My aim in this section is to find the pressure at which ScBO3 (R-3c) attains a minimum direct gap of 4.768 eV, to within 0.008 eV. The calculations were done with r2SCAN, using GPAW. The crystal structures used here had previously been relaxed with PBE. Calculations are available only at the following settings: 0, 1.5, 3 and 6 GPa.

The run at 0 GPa, with which I began, gives 4.719 eV.
I began at one end of the range of settings, and the result there was too low. All remaining candidates lie on the opposite side, so the second run uses 3 GPa. It gives 4.806 eV.
Drawing a straight line through the two most recent points, I expect the target at about 1.7 GPa. The nearest setting I can use is 1.5 GPa, giving 4.764 eV.
The result falls within the tolerance, and three runs were enough to reach it.